**Thickness of a film with (10-10) faces as a handle on the mean nearest-neighbour distance of MgO (wurtzite)**

What we want is the thickness of a film with (10-10) faces at which MgO (wurtzite) has a mean nearest-neighbour distance of 1.942 Å, give or take 0.003 Å. To find it, we run SevenNet-0 calculations in SevenNet. The runs available to us cover 5.7, 8.6, 11.4 and 14.3 Å, and nothing in between.

Starting with 5.7 Å, the result is 1.897 Å.

Look at where we started: an end of the range, and the value was already too low. Only one direction is left, so we go to 11.4 Å, which gives 1.943 Å.

That is within the tolerance, so we stop.